This search looks among 8 crystals that contain sulfur for a band gap of 3.39 eV, within 0.08 eV, calculating one candidate at a time with WC in Elk. Structures used here come from an earlier relaxation with PBE. For every candidate, the mean atomic mass is known in advance:

| candidate | structure | mean atomic mass (u) |
|---|---|---|
| CdZnS2 | P3m1 | 60.48 |
| Li3SI | R3 | 35.96 |
| Fe2SeS | C222 | 55.68 |
| Yb4SO3 | Pm-3m | 96.53 |
| Mg2SeS | P4/mmm | 39.91 |
| Mg4Se3S | Pm-3m | 45.77 |
| Li2ZnSnS4 | I-4 | 40.78 |
| Yb4S3O | Pm-3m | 100.55 |

The choice is guided by earlier results for crystals that contain sulfur: those with a higher mean atomic mass mostly have a smaller band gap.

1. Starting with Fe2SeS, the band gap comes out as 0.00 eV.
2. Too low. Next comes Li3SI, whose mean atomic mass is lower at 35.96 u, and it gives 3.42 eV.

This matches the target of 3.39 eV within the tolerance, and after two runs the crystal sought has been found.